Searching elemental crystals for a target elastic constant C11

Using VASP with optB86b-vdW, we calculate the elastic constant C11 of 11 elemental crystals one at a time, until one reaches 594.9 GPa within 20.0 GPa.

Earlier calculations give the volume per atom of each candidate, listed below.

| candidate | structure | volume per atom (Å³) |
|---|---|---|
| Ti | bcc | 16.7 |
| Au | bcc | 17.5 |
| Na | bcc | 36.5 |
| Ru | hcp | 13.5 |
| In | fcc | 26.6 |
| Si | I4/mmm | 21.4 |
| Ti | fcc | 16.9 |
| W | bcc | 15.8 |
| Sn | diamond | 35.9 |
| Ge | I4/mmm | 25.4 |
| Sn | P6_3/mmc | 35.8 |

Earlier results for elemental crystals show that those with a larger volume per atom mostly have a lower elastic constant C11. This guides the choice of candidates. We start with Si, which gives 139.5 GPa. The value lies below the target. Next is W, whose volume per atom of 15.8 Å³ is smaller, and it gives 543.8 GPa. With the result too low, we turn to Ru, which has a smaller volume per atom (13.5 Å³). Result: 602.9 GPa. The search is therefore over: this crystal meets 594.9 GPa.